At which biaxial strain in the (001) plane does AlCoNi (Cm) have a mean nearest-neighbour distance of 2.418 Å, within 0.002 Å? The calculations below, done with PBE in VASP 6.6.1, answer this. Runs are possible only at -2, -1, 0, +1 and +2 %.

Run one, at +2 %: 2.444 Å. The value so far is too high. Since stretching a crystal usually moves its atoms apart, the next run was +1 %, which gave 2.436 Å. The linear estimate from the last two runs is about -1.2 %. The closest setting available is -1 %, giving 2.418 Å. The result is within the tolerance. The search is finished after three runs.

The runs above, in the order they were done:

```
strain (%)  mean nearest-neighbour distance (Å)
2                                         2.444
1                                         2.436
-1                                        2.418
```